Which of 10 crystals that contain zinc has a band gap of 4.517 eV, within 0.100 eV? To find out, I calculated the band gap for one candidate at a time. I used PBE in GPAW. The structures used here come from an earlier relaxation with LDA.

Each candidate has a known mean atomic mass. These values are given below.

\begin{tabular}{lr}
\hline
candidate & mean atomic mass (u) \\
\hline
Zn5CdTe3Se3 (Cm) & 88.25 \\
Zn4CdSe2S3 (R3m) & 62.81 \\
Li6ZnCl8 (Fm-3m) & 26.04 \\
Zn3BeCd4S8 (Pm) & 56.95 \\
Cs2Zn2Sb2SeS5 (Cm) & 73.28 \\
Sr2ZnWO6 (P2\_1/c) & 52.05 \\
Zn2SeS (P-4m2) & 60.45 \\
ZnAu (R-3m) & 131.18 \\
CsZnBAs2O8 (P-1) & 37.46 \\
Zn8SeS7 (P3m1) & 51.65 \\
\hline
\end{tabular}

Among crystals that contain zinc, a higher mean atomic mass mostly goes with a smaller band gap. This is known from earlier results. It helps us choose the next candidate.

The search begins with Zn5CdTe3Se3. Its band gap is 0.854 eV. The last result is below the target. So I looked for a lower mean atomic mass. Li6ZnCl8 has a mean atomic mass of 26.04 u and gives 4.566 eV. The result lies within the tolerance. This crystal is the answer, found after two runs.